This search looks for the share of N replaced by C at which the mean nearest-neighbour distance of Nb2N (P-31m) equals 2.1988 Å within 0.0010 Å. Each run is a PBE calculation in VASP 6.6.1. In this workflow I am limited to the settings 0, 33.3, 66.7 and 100 %.

My first run is at 66.7 % and gives 2.1869 Å. This is too low. To learn which way to move, I run a second point at 0 %, which gives 2.1756 Å. Since the result moved away from the target, I go the other way, to 100 %, and get 2.1982 Å. With that, the target is met and no further runs are needed.